# Progress on finding the biaxial strain in the (001) plane that gives Ba2SrTi3O9 (P4mm) the wanted volume per atom

We have been determining, by calculation with PET-OMat-S in UPET, which biaxial strain in the (001) plane gives Ba2SrTi3O9 (P4mm) a volume per atom of 13.291 Å³ to within 0.040 Å³. Our runs are restricted to -2.4, -1.6, -0.8 and 0 %, which means any answer must come from among these points.

The first run, at 0 %, gave 13.135 Å³.

Since the first result was too low and had come from a setting at the edge of the range, every remaining candidate lay on a single side of it. The search moved to -0.8 %, and this run gave 13.140 Å³.

Since the previous step moved the right way without reaching the target, the next run was placed further on, at -1.6 %, giving 13.213 Å³.

Drawing a straight line through the two most recent results puts the target near -2.45 %. We therefore chose -2.4 %, which is as close as the settings allow, and found 13.401 Å³.

The search ended without a setting that meets the tolerance. The target of 13.291 Å³ lies between the results for the neighbouring settings -2.4 % and -1.6 %, but neither comes close enough, and the nearer of the two is -1.6 % with 13.213 Å³. A straight line between the two results reaches the target at about -1.93 %.